**Finding the pressure at which LaB6 (Pm-3m) reaches a given mean nearest-neighbour distance**

At what pressure does the mean nearest-neighbour distance of LaB6 (Pm-3m) reach 1.8284 Å, to within 0.0030 Å? We answer this with calculations using PET-MAD-S 1.6 in UPET. In this exercise the calculations can be carried out only at the settings 0, 2.5, 5, 7.5 and 10 GPa, so the answer must be chosen from among these values.

Starting at 0 GPa, we find 1.8833 Å. So far the value is too high. Since pressure usually brings the atoms closer together, the next setting should lie on the side that corrects this, and we therefore try 5 GPa, which gives 1.8528 Å. If the last two results are joined by a straight line, the target falls at about 9.0 GPa. We calculate at 10 GPa, the available setting nearest to it, and get 1.8272 Å. That is close enough to 1.8284 Å to meet the tolerance, and the search is therefore finished.